The question was which of 14 crystals that contain gallium had a minimum direct gap of 3.6 eV, within 0.1 eV. It was answered by PBE0 calculations in VASP 6.6.1, one candidate after another. All crystal structures came from an earlier relaxation with PBEsol.

Each candidate's mean atomic mass was known beforehand, as listed here.

| candidate | mean atomic mass (u) |
|---|---|
| ScZnGaO4 (R3m) | 34.9 |
| Al2GaN3 (P3m1) | 27.6 |
| LiGaS2 (I-42d) | 35.2 |
| Sc2AlGaN4 (Imm2) | 30.3 |
| Sc2AlGaN4 (I-4) | 30.3 |
| GaP (zinc blende) | 50.3 |
| GaAlP2 (P3m1) | 39.7 |
| Sc5GaN6 (P4/mmm) | 31.5 |
| GaIn3Sb4 (P-43m) | 112.7 |
| Ga3Sb2P (Imm2) | 80.6 |
| InGaZnO4 (R3m) | 44.8 |
| Ga3SbAs2 (I-4m2) | 80.1 |
| Ga3InSb4 (P-4m2) | 101.4 |
| Ga5CuSe8 (P-42m) | 74.6 |

Candidates were chosen using a trend seen in earlier results for crystals that contain gallium, where a higher mean atomic mass mostly came with a smaller minimum direct gap.

The search began with Al2GaN3, whose minimum direct gap came out as 5.0 eV.

The value exceeded the target, so the search moved to a higher mean atomic mass, taking GaP (50.3 u). It gave 3.6 eV.

The value was within the tolerance, so this crystal was taken as the result of the search.